### Sc3In2N5 (Immm): choosing the biaxial strain in the (100) plane to obtain a given mean nearest-neighbour distance

At what biaxial strain in the (100) plane does the mean nearest-neighbour distance of Sc3In2N5 (Immm) come to 2.2651 Å, within a tolerance of 0.0020 Å? This is settled by calculations at the r2SCAN level in the unnamed code. Calculations are, however, available only at -1.5, 0, +1.5 and +3 %, so the answer must be drawn from these settings alone.

The first run, at 0 %, gives 2.2531 Å.

It is known that stretching a crystal usually moves its atoms apart. As the result obtained so far is too low, the search moves accordingly to +1.5 %, where the value is 2.2652 Å.

This falls within the tolerance, and the search concludes after two runs.